**Searching crystals with the cubic perovskite structure for a target density**

We search among 8 crystals with the cubic perovskite structure for one with a density of 3.615 g/cm³ within 0.100 g/cm³, computing one candidate at a time with MS-B86bl in VASP 6.6.1. We start from the mean atomic mass, which is known for all candidates:

```
candidate	mean atomic mass (u)
BaSnO3	61
BaRuO3	57
BaNbO3	56
BaPbO3	79
RbCdF3	51
NaCdF3	38
KCdF3	42
CsCdF3	60
```

For crystals with the cubic perovskite structure, earlier results link a higher mean atomic mass with a higher density in most cases. The next choice relies on this. For BaPbO3, the first candidate, we obtain a density of 7.935 g/cm³. Too high. Next comes KCdF3, with a lower mean atomic mass of 42 u. We obtain 3.826 g/cm³. Drawing a straight line through the last two results, we expect the target at a mean atomic mass of about 40 u. The nearest candidate left is NaCdF3 (38 u), which yields 3.635 g/cm³. This crystal matches the target of 3.615 g/cm³, and the search stops after three runs.